**Searching crystals that contain tin for a chosen effective electron mass**

Among 9 crystals that contain tin, we want one with an effective electron mass of 0.21 mₑ, give or take 0.01 mₑ. The calculations use vdW-DF-C09 in SIESTA 5.4.2 and treat one candidate per run.

We start from the band gap of the candidates, taken from earlier calculations and collected in the table below.

| candidate | structure | band gap (eV) |
|---|---|---|
| GeSnO4 | I-4m2 | 0.6 |
| Ge3Sn3N8 | Pm | 0.3 |
| Sr4Ca4Ge3Sn | Pm | 0.4 |
| Cs3Sn2PbBr9 | P-3m1 | 0.5 |
| SnPbO3 | cubic perovskite | 0.7 |
| MgSn3O4 | I4mm | 1.4 |
| Ge2SnO6 | C2/c | 1.6 |
| SrTi2SnO6 | P4/mmm | 1.6 |
| Ba2ZrSnO6 | P4/mmm | 1.8 |

Earlier results for crystals that contain tin show that those with a larger band gap mostly have a larger effective electron mass. This guides which candidate to try next.

1. The search begins with Ge2SnO6, whose effective electron mass is 0.30 mₑ.
2. Since the value is too high, we pick MgSn3O4, whose band gap is smaller at 1.4 eV. The calculation gives 0.31 mₑ.
3. With MgSn3O4, the value moved away from the target instead of toward it. The band gap alone does not decide the outcome, and we continue. Since the value is too high, we pick SnPbO3, whose band gap is smaller at 0.7 eV. The calculation gives 0.20 mₑ.

This crystal therefore meets the target of 0.21 mₑ, and the search is complete after three runs.